### Tuning the density of K2Te (antifluorite) through the pressure

The aim of this part of the work was to locate the pressure for which the density of K2Te (antifluorite) equals 3.0 g/cm³ within a tolerance of 0.1 g/cm³. The calculations were carried out with CHGNet 0.3.0 in the chgnet package. Since runs are possible only at 0, 1, 2 and 4 GPa, the answer is restricted to these values.

We began at 0 GPa, where the calculation yields 2.4 g/cm³.

It is known that pressure raises the density. As the current result was too low, this pointed to 1 GPa as the next setting, and the run there gave 2.6 g/cm³.

The direction of the last step was correct, but its size was insufficient. A run further along, at 2 GPa, gives 2.8 g/cm³.

Because the value moved towards the target but fell short, we went on to 4 GPa, where the calculation yields 3.0 g/cm³.

The result is thus within the tolerance, and the search concluded after four runs in total.